ZrZn2 (cubic Laves): adjusting pressure to obtain a required mean nearest-neighbour distance

The mean nearest-neighbour distance of ZrZn2 (cubic Laves) is to be brought to 2.699 Å, within 0.002 Å, by adjusting the pressure. All runs use PBEsol in Quantum ESPRESSO. The runs were restricted to 0, 2.5, 5 and 7.5 GPa, and no other settings can be evaluated.

A first calculation is made at 0 GPa, with the result 2.717 Å. At this stage the result is too high. It is known that pressure usually brings the atoms closer together. The search therefore moves to 2.5 GPa, where the value is 2.699 Å. The value is sufficiently close to the target of 2.699 Å, and the search is complete after two runs.